Effective hole mass of crystals that contain mercury: search for a set value

Target: an effective hole mass of 0.14 mₑ within 0.02 mₑ. Candidates: 9 crystals that contain mercury. Calculations: LDA, GPAW, one at a time.

For each candidate, the band gap is already available from earlier calculations:

```
candidate    structure  band gap (eV)
Zn5Hg3S8            Pm          0.709
MgCd2HgTe4          Pm          0.498
Mg3Cd4HgSe8         Pm          0.740
HfHg2Se4           I-4          1.008
Mg3Cd4HgTe8         Pm          0.828
Zn5HgS6           P3m1          0.923
Mg3Cd4HgS8          Pm          1.239
Zn5HgTe6          P3m1          0.539
HgPbS2             R3m          0.663
```

Trend for crystals that contain mercury from earlier results: larger band gap, mostly larger effective hole mass. The candidates are chosen accordingly. For Mg3Cd4HgTe8, the first candidate, the effective hole mass is 0.21 mₑ. Too high. Next candidate, smaller in band gap: Mg3Cd4HgSe8 (0.740 eV), with 0.25 mₑ. Against the rule of thumb, Mg3Cd4HgSe8 moved the result away from the target. Band gap alone does not decide, and the search goes on. Since the last result is too high, the next candidate has a smaller band gap: HgPbS2, at 0.663 eV, giving 0.64 mₑ. With HgPbS2, the result moved away from the target. The rule of thumb fails here, so band gap is not the only factor. The search continues. Since the last result is too high, the next candidate has a smaller band gap: MgCd2HgTe4, at 0.498 eV, giving 0.13 mₑ. This crystal is the one sought, and the search ends.